We search 11 films that contain oxygen for an ionisation energy of 7.960 eV, with a tolerance of 0.100 eV. Candidates are calculated one by one using PBEsol in SIESTA 5.4.2.

The table below lists the mean nearest-neighbour distance of each candidate from earlier calculations.

```
candidate,crystal structure,film,mean nearest-neighbour distance (Å)
LaNbO4(001),I4_1/a,5.9 Å,1.949
Nb2O5(010),Pmmn,6.5 Å,1.884
MgCd2O3(10-10),P-3m1,5.6 Å,2.068
CdPdO2(110),Pmna,5.3 Å,2.016
GeO2(0001),P3_221,5.7 Å,1.725
MgZnO2(110),P4/mmm,12.6 Å,2.116
NaIO4(001),I4_1/a,5.9 Å,1.935
BiVO4(110),I4_1/amd,5.2 Å,1.809
Lu2O3(0001),P-3m1,5.6 Å,2.228
ZnCdO2(11-20),R3m,5.1 Å,1.959
LiAlO2(11-20),R-3m,5.6 Å,1.867
```

Within films that contain oxygen, earlier results show that the ionisation energy is mostly lower when the mean nearest-neighbour distance is larger. Candidates are chosen with this in mind. For LiAlO2(11-20), the first candidate, the calculation gives 5.898 eV. We need a higher value and therefore a smaller mean nearest-neighbour distance. The next candidate, GeO2(0001) (1.725 Å), yields 7.975 eV. With this result the target of 7.960 eV is met, and the search among the crystals is complete.